Which strain along [110] under uniaxial stress sets the mean nearest-neighbour distance of GaInAs2 (P-4m2) to a given value

The aim is the strain along [110] under uniaxial stress at which GaInAs2 (P-4m2) has a mean nearest-neighbour distance of 2.530 Å (tolerance 0.001 Å). Runs were done with PET-MAD-S 1.6 in UPET. Only -1.5, 0, +1.5 and +3 % can be run, and nothing in between.

At 0 % the result is 2.519 Å. The value so far is too low. Since stretching a crystal usually moves its atoms apart, the next setting to try is +1.5 %, which gives 2.524 Å. Fitting a line through the last two results puts the target near +3.3 %. I ran the nearest setting, +3 %: 2.530 Å. This meets the target within the tolerance. Total: three runs.